**Setting the maximum zone-centre phonon frequency without LO shift of In2AsP (P-4m2) by pressure**

Using Quantum ESPRESSO at the PBEsol level, we searched for the pressure giving In2AsP (P-4m2) a maximum zone-centre phonon frequency without LO shift of 299.48 cm⁻¹, within 0.70 cm⁻¹. The settings open to us are limited to 0, 0.5, 1 and 2 GPa.

The run at 0 GPa comes out at 295.28 cm⁻¹. Starting from an extreme setting gave a value below the target. That leaves only the settings on one side, and 1 GPa comes next, at 303.15 cm⁻¹. A straight line through the last two runs reaches the target at about 0.53 GPa. The nearest available setting is 0.5 GPa, which gives 299.57 cm⁻¹. Close enough to 299.48 cm⁻¹, so the search is complete.